The aim is to find, among 12 crystals that contain lutetium, one with a formation energy of -3.263 eV/atom, within 0.100 eV/atom. We calculate the formation energy for one candidate at a time with MACE-MPA-0 in MACE. Earlier calculations give the mean nearest-neighbour distance of each candidate, listed below.

```
candidate          mean nearest-neighbour distance (Å)
LuYScAlO6 (R3)                                   2.030
La6LuSc (Pmm2)                                   3.571
LuZr2AlO7 (Imma)                                 2.083
LuNiPtSi2 (I4mm)                                 2.459
Lu4S3O3 (Pm)                                     2.293
Lu2AlGaS5O (Cm)                                  2.306
LaLu2TiO6 (P3m1)                                 2.189
LuPd2Si2 (I4/mmm)                                2.515
LuYTa2O8 (C2)                                    1.974
LaLuO3 (I4/mcm)                                  2.223
LaLuO3 (P-3m1)                                   2.331
La2LuAlO6 (Pm)                                   2.039
```

Earlier results for crystals that contain lutetium show that those with a larger mean nearest-neighbour distance mostly have a higher formation energy. This helps decide which candidate to try next.

The first candidate is LaLuO3 (I4/mcm), with a formation energy of -3.615 eV/atom.

Too low. We move to a larger mean nearest-neighbour distance and try LaLuO3 (P-3m1) (2.331 Å), which gives -3.608 eV/atom.

The result is below the target, so the next candidate should have a larger mean nearest-neighbour distance. LuNiPtSi2, with 2.459 Å, comes out at -0.830 eV/atom.

This search comes up empty. The results from three runs and the selection rule put the wanted mean nearest-neighbour distance between 2.331 Å and 2.459 Å, and no remaining candidate has a value in that span. For reference, the closest was LaLuO3 (P-3m1) at -3.608 eV/atom.